## A target mean nearest-neighbour distance among crystals that contain zinc

Among 13 crystals that contain zinc, the aim is one with a mean nearest-neighbour distance of 1.9449 Å, give or take 0.0300 Å. The mean nearest-neighbour distance is calculated with LDA in CP2K for one candidate after another.

The table below lists the mean atomic mass of each candidate, known beforehand.

| candidate | structure | mean atomic mass (u) |
|---|---|---|
| ZnCd3Te4 | P-43m | 114.13 |
| Zn5HgTe4Se2 | P3m1 | 99.65 |
| Zn5Se2S3 | Cm | 58.10 |
| Mg3ZnSi2Ge2N8 | P1 | 28.24 |
| MgZn2CdS4 | P3m1 | 49.46 |
| ZnSe2 | Pa-3 | 74.44 |
| MgZn3Te4 | P3m1 | 91.36 |
| ZnPb5SeS5 | P2 | 111.72 |
| Zn3CdTe2Se2 | Pm | 90.21 |
| Zn3CdTe2Se2 | P3m1 | 90.21 |
| ZnAl2GeO6 | P-6m2 | 28.80 |
| ZnHg3Te2Se2 | Cm | 135.04 |
| Zn5CdO6 | P3m1 | 44.61 |

A useful pattern holds for crystals that contain zinc in earlier results: a higher mean atomic mass mostly comes with a larger mean nearest-neighbour distance.

The search starts with Zn3CdTe2Se2 (Pm), which gives 2.4984 Å. Too high, then. Next is ZnAl2GeO6, whose mean atomic mass of 28.80 u is lower, and it yields 1.8355 Å. The last two points suggest, along a straight line, a mean atomic mass near 38.93 u. Among those left, Zn5CdO6 is closest at 44.61 u, and its result is 1.9635 Å. That matches the target of 1.9449 Å, so this crystal is the one sought.